## Locating the biaxial strain in the (001) plane at which Cr2CoSe4 (C2/m) reached the desired volume per atom

The question was at which biaxial strain in the (001) plane the volume per atom of Cr2CoSe4 (C2/m) would reach 17.80 Å³, within 0.06 Å³. Calculations with PBEsol in the unnamed plane-wave code were used to answer it. Only the settings -1.5, 0, +1.5 and +3 % were open to calculation.

The value obtained in the first run, at 0 %, was 17.19 Å³.

Because stretching a crystal usually gives it more volume, and the value up to this point was too low, +3 % was taken as the next setting. It yielded 17.82 Å³.

The result was therefore close enough to the target of 17.80 Å³, and no further runs were made.

Between the runs, a value of exactly 17.80 Å³ was estimated to lie at about +2.90 %.